### Selecting from crystals that contain niobium by density

Among 11 crystals that contain niobium, we seek a density of 13.5 g/cm³, allowing a deviation of 0.2 g/cm³. Calculations with LDA in VASP proceed one candidate at a time. The following table lists the mean atomic mass of each candidate, which is known beforehand.

| candidate | structure | mean atomic mass (u) |
|---|---|---|
| NbCo2Ir | P4/mmm | 101 |
| TaNbC | P3m1 | 95 |
| Ta2NbAl6 | C222 | 69 |
| ZrNb2C | P6_3/mmc | 72 |
| SrNbO3 | P4/mbm | 46 |
| TaNbAg2O6 | Amm2 | 59 |
| Nb8C3N3 | C222 | 59 |
| Zr3NbO8 | Pmm2 | 41 |
| HfNb2N3 | P-3m1 | 68 |
| TiNb2C | P6_3/mmc | 61 |
| LuHf2NbO8 | Cmm2 | 63 |

The choice of candidates draws on earlier results for crystals that contain niobium: within this group, a higher density mostly accompanies a higher mean atomic mass.

The search starts with Nb8C3N3. Its density is 8.2 g/cm³.

We are below the target and move to TaNbC, whose mean atomic mass of 95 u is higher. This gives 11.7 g/cm³.

Too low a value calls for a higher mean atomic mass. With 101 u, NbCo2Ir fits, and its calculation yields 13.5 g/cm³.

The result meets the target of 13.5 g/cm³, so this crystal is the one sought.